# Setting the band gap of HfO2 (Pca2_1) by varying the biaxial strain in the (001) plane

We search for the biaxial strain in the (001) plane at which the band gap of HfO2 (Pca2_1) equals 5.01 eV within 0.02 eV, using SCAN in VASP 6.6.1. Runs can only be done at 0, +1, +2 and +3 %. Nothing in between is available.

At +2 %, the first calculation yields 4.96 eV. The value is below the target. To find the direction, a second run is made at 0 %, giving 4.91 eV. Since the last step led away from the target, we go to the other side, to +3 %, and obtain 5.04 eV. Between the neighbouring settings +2 % and +3 % the result passes 5.01 eV, yet neither lands within the tolerance. +3 % is nearer, at 5.04 eV. By straight-line interpolation, the target would be reached at about +2.6 %.